**Finding the biaxial strain in the (100) plane that gives FeSe2 (Pnnm) a chosen lattice thermal conductivity at 300 K**

Calculations with PBEsol in VASP seek the biaxial strain in the (100) plane at which the lattice thermal conductivity at 300 K of FeSe2 (Pnnm) equals 35.76 W/(m K), within 0.60 W/(m K). Calculations are available only at -2.4, -1.2, 0, +1.2 and +2.4 %.

The search starts at 0 %. This gives 30.34 W/(m K). This is too low. One run does not show which way to go. A second run is made at −2.4 %. It gives 35.43 W/(m K). This is close enough to the target. The search took two runs in all.